Volume per atom of GaIn5As6 (Cm) and the share of As replaced by N required for a given value

The task is to find the share of As replaced by N at which GaIn5As6 (Cm) has a volume per atom of 19.3 Å³, to within 0.7 Å³. The answer is sought through MACE-MPA-0 calculations in MACE 0.3.16. Calculations are available at the following settings only: 0, 33.3, 66.7, 83.3 and 100 %.

The search begins at 83.3 %, which gives 17.1 Å³. The result lies below the target. To learn which way to go, a second calculation is made at 33.3 %, giving 23.1 Å³. The straight line through the two most recent results meets the target at about 65 %. The nearest possible setting is 66.7 %, and it gives 18.8 Å³. The result meets the target within the tolerance, and the search stops here, after three runs.